We look for the biaxial strain in the (001) plane that brings the density of Ba2TlCuO5 (P4/mmm) to 7.01 g/cm³, with a tolerance of 0.01 g/cm³. The calculations use MACE-MPA-0 as implemented in MACE. Runs are only possible at the following settings: 0, +1, +2 and +3 %.

Our first run is at 0 % and gives 7.13 g/cm³. So far the value is too high. Since stretching a crystal usually lowers its density, the next run moves to the side that this points to, with +1 %, and gives 7.05 g/cm³.

Going the right way, but not yet far enough, we take the next run at +2 % and obtain 6.98 g/cm³. The target of 7.01 g/cm³ falls in the gap between two neighbouring settings, +1 % and +2 %. Since neither result is within the tolerance, there is no setting to report. The best available is +2 %, which gives 6.98 g/cm³, and a linear estimate between the two places the target at about +1.6 %.